**Worked example: the biaxial strain in the (0001) plane at which AlInO3 (R3) reaches a given volume per atom**

We wish to know the biaxial strain in the (0001) plane at which the volume per atom of AlInO3 (R3) comes to 10.938 Å³, give or take 0.020 Å³. Calculations with LDA, carried out in SIESTA 5.4.2, will settle the question. The settings at which a run can be made are 0, +0.75, +1.5 and +2.25 %, and none besides.

At 0 % the calculation gives 10.593 Å³.
Our value is too low at this stage. Since stretching a crystal usually gives it more volume, the next setting to try is +0.75 %, and it gives 10.703 Å³.
A linear estimate from the last two runs puts the target at roughly +2.35 %. The nearest setting we can use is +2.25 %, and there the result is 10.925 Å³.
The value is now close enough to 10.938 Å³, and no further runs are needed.